Target: an ionisation energy of 5.88 eV, within 0.09 eV, for one of 10 films with (100) faces that contain sulfur. Calculations are done one at a time with PBEsol in SIESTA 5.4.2.

Listed here: band gap for every candidate, taken from earlier calculations.

```
candidate          crystal structure                     film  band gap (eV)
AlPS4(100)                       I-4                    8.3 Å            1.9
Mg4CdS5(100)                   I-4m2                    4.0 Å            3.2
CuAsS(100)                      Pnma                   11.3 Å            0.2
Ba2SrS3(100)                       –  11 Å, Ba at the surface            1.7
BaFe2S2O(100)                   Pmmn                    3.8 Å            0.1
Ba6Sr5Pb4S15(100)                  –  11 Å, Pb at the surface            1.0
BaZrS3(100)                     Pnma                    3.5 Å            0.6
Ba2ZrS4(100)                  I4/mmm                    4.9 Å            1.7
Si2SO3(100)                        –    8 Å, S at the surface            0.5
Mg5Te2S3(100)                  I-4m2                    6.4 Å            2.0
```

Among films with (100) faces that contain sulfur, a larger band gap mostly goes with a higher ionisation energy, according to earlier results. The choice follows this.

Beginning with Ba6Sr5Pb4S15(100) gives 4.49 eV. The result is below target. Next comes Mg5Te2S3(100), whose band gap is larger at 2.0 eV, and it gives 5.13 eV. Linear estimate: target at a band gap near 3.2 eV. Of the remaining candidates, Mg4CdS5(100) at 3.2 eV comes closest. Result: 6.31 eV. Stopping here. Between 2.0 eV and 3.2 eV is where the band gap of the wanted crystal should be, judging by the results and the search rule, yet every remaining candidate falls outside that range. Mg4CdS5(100) came closest, with 6.31 eV. The target was 5.88 eV.